You wanted to know at which biaxial strain in the (0001) plane NaS (P6_3/mmc) has a band gap of 1.203 eV, to within 0.007 eV. I ran LDA in FLEUR MaX-R8.1 at several settings to find out. For the geometries, I used structures relaxed with PBEsol. The setup allows runs at 0, +1, +2 and +3 %, but not at any other setting.

The first run, at +3 %, gave 1.224 eV. After the first result came back too high at an end of the range, the search could only go one way. +1 % was next in line and returned 1.150 eV. The last two runs, joined by a straight line, point to roughly +2.4 %. I used +2 %, the closest available, and it gave 1.190 eV. Neither of the adjacent settings +2 % and +3 % gets within the tolerance, although 1.203 eV lies between what they give. The best of them is +2 %, with 1.190 eV. By linear interpolation the target would be reached at about +2.4 %, which is not one of the available settings.